Task: find the thickness of a film with (10-10) faces at which GaSb (wurtzite) has a minimum direct gap of 0.701 eV, within 0.030 eV. The runs use PBE in GPAW 26.7.0. The choice of setting is limited to 3.8, 7.6, 11.4 and 15.2 Å.

The calculation at 15.2 Å comes first. It gives 0.431 eV. The first value was too low, and it came from an end setting. Only one direction is open. The next run uses 11.4 Å and gives 0.640 eV. The direction was right, but the step was too short. So we go on to 3.8 Å. The result is 1.490 eV. The results at 3.8 Å and 11.4 Å bracket the target. The next run is at 7.6 Å, which lies in between. It gives 0.706 eV. The result is close enough to 0.701 eV. The search ends after four runs.